## Screening crystals of three elements by minimum direct gap

The task: find one of 12 crystals of three elements whose minimum direct gap is 0.69 eV, within 0.08 eV. We calculate candidates one by one with r2SCAN in VASP 6.6.1.

Here is the mean nearest-neighbour distance of each candidate, as known from earlier calculations.

| candidate | mean nearest-neighbour distance (Å) |
|---|---|
| Ti2Si3C5 (P3m1) | 1.92 |
| ZnCdO2 (R-3m) | 2.23 |
| Ga2PN (P-4m2) | 2.11 |
| CuAgS (Pnma) | 2.32 |
| Zn8Se3S5 (P3m1) | 2.36 |
| AlBiO3 (P-3m1) | 2.14 |
| CdSn3S4 (R-3m) | 2.85 |
| GaCuS2 (P6_3/mmc) | 2.21 |
| MgZnO2 (I4_1/amd) | 2.10 |
| Ru4Si3Ge (R3) | 2.40 |
| Ge2SnTe3 (P-3m1) | 3.03 |
| AlIn3N4 (Pc) | 2.02 |

The choice follows a trend from earlier results for crystals of three elements: a larger mean nearest-neighbour distance mostly comes with a smaller minimum direct gap.

Candidate one is MgZnO2. The calculation gives 3.88 eV.

The result lies above the target. The next candidate needs a larger mean nearest-neighbour distance. We take Ge2SnTe3 (3.03 Å) and get 0.16 eV.

A straight line through the last two results puts the target at a mean nearest-neighbour distance of about 2.90 Å. CdSn3S4 comes nearest among those left, with 2.85 Å. It gives 0.16 eV.

The result lies below the target. The next candidate needs a smaller mean nearest-neighbour distance. We take Ru4Si3Ge (2.40 Å) and get 0.36 eV.

This is too low. So we pick a crystal with a smaller mean nearest-neighbour distance: CuAgS, with 2.32 Å. It gives 0.69 eV.

This is within the tolerance of the target, and the search stops after five runs.